Screening maximum gaps near the Fermi level of point defects in crystals that contain germanium

Using r2SCAN+D3(BJ)-ATM in the unnamed plane-wave code, candidates from 15 point defects in crystals that contain germanium are calculated one after the other until one has a maximum gap near the Fermi level within 0.10 eV of 0.68 eV.

From earlier runs, the distance to the site's neighbours of each candidate is as follows.

| candidate | crystal structure | defect | mean distance to neighbours (Å) |
|---|---|---|---|
| Mg2Ge | antifluorite | Ca-doped, cell of 24 atoms | 2.8286 |
| MgCu2GeTe4 | I-42m | Pd-doped, cell of 32 atoms | 2.6184 |
| In2Ge2O7 | C2/m | Si-doped, cell of 33 atoms | 1.6341 |
| ZrGeO4 | P4/nbm | Bi-doped, cell of 24 atoms | 2.0904 |
| Ge2SnO6 | C2 | Ta-doped, cell of 36 atoms | 1.8477 |
| Si5GeC4 | I-4 | In-doped, cell of 40 atoms | 2.2080 |
| GeC | P3m1 | B-doped, cell of 40 atoms | 2.0036 |
| GeBiTe3 | P-31m | P-doped, cell of 30 atoms | 2.3043 |
| La2MgGeO6 | R-3 | In-doped, cell of 40 atoms | 2.0920 |
| SiGe5N8 | Pm | In-doped, cell of 28 atoms | 2.0354 |
| Ge | diamond | Mo-doped, cell of 54 atoms | 2.4865 |
| Mg2GeO4 | spinel | Bi-doped, cell of 56 atoms | 2.0876 |
| CdCu2GeS4 | Pmn2_1 | As-doped, cell of 32 atoms | 2.3956 |
| ZnGeO3 | R3c | P-doped, cell of 40 atoms | 2.1879 |
| GeSnO4 | Cmmm | V-doped, cell of 24 atoms | 1.9428 |

Previous data on point defects in crystals that contain germanium link a larger distance to the site's neighbours to a smaller maximum gap near the Fermi level in most cases, and that steers which candidate comes next.

1. Starting with Bi-doped ZrGeO4, the result is 2.28 eV.
2. Too high. Next is Mo-doped Ge, which has a larger distance to the site's neighbours (2.4865 Å), giving 0.37 eV.
3. A linear estimate from the last two results places the target near a distance to the site's neighbours of 2.4222 Å. The closest remaining candidate is As-doped CdCu2GeS4 (2.3956 Å), which gives 0.73 eV.

That matches the target within tolerance, and the search ends with this crystal.